Screening crystals of space group Cmmm by density

Question: which of the 12 crystals of space group Cmmm reaches a density of 6.6 g/cm³, within 0.3 g/cm³? It is answered by calculating one candidate at a time with PBEsol in VASP. Already available for every candidate is its mean atomic mass:

| candidate | mean atomic mass (u) |
|---|---|
| Sr3ZrHf2O9 | 57.0 |
| Ag3Au | 130.1 |
| Al4CuPt2Ir | 94.2 |
| SrPd4Pt | 118.1 |
| Nb3Au | 118.9 |
| Mn2AlB2 | 31.7 |
| NbAl6Mo | 43.8 |
| ZrSn2O | 86.2 |
| La3Sc2TiO9 | 46.6 |
| MgZnO2 | 30.4 |
| ZrTiNi8As4 | 64.9 |
| BaSrO4 | 48.2 |

Since earlier results for crystals of space group Cmmm mostly pair a higher mean atomic mass with a higher density, this trend directs the search.

1. The first candidate is Mn2AlB2, with a density of 6.0 g/cm³.
2. Since the value is too low, the search moves to a higher mean atomic mass. The choice is La3Sc2TiO9 (46.6 u), which gives 6.0 g/cm³.
3. To bring the value up, Sr3ZrHf2O9 is taken next, since its mean atomic mass is higher (57.0 u). The result is 6.8 g/cm³.

Here the crystal meets the target of 6.6 g/cm³, and no further candidates need checking.